Data on LaScO3 (P3m1): volume per atom versus pressure

At which pressure does the volume per atom of LaScO3 (P3m1) come to 13.096 Å³, within 0.020 Å³? The question was answered with PBEsol calculations carried out in VASP. Runs are available at 0, 1.5, 3 and 4.5 GPa and at no other settings, which means the setting in question can only be one of these.

The initial run is made at 0 GPa and gives 13.553 Å³. It is known that pressure lowers the volume per atom. With the current value too high, this pointed the search toward 1.5 GPa, and the run there gave 13.393 Å³. From a straight line through the last two runs, the target should be reached at about 4.3 GPa. The next run is therefore made at 4.5 GPa, the nearest setting available, and gives 13.105 Å³. This satisfies the tolerance, and the search is complete.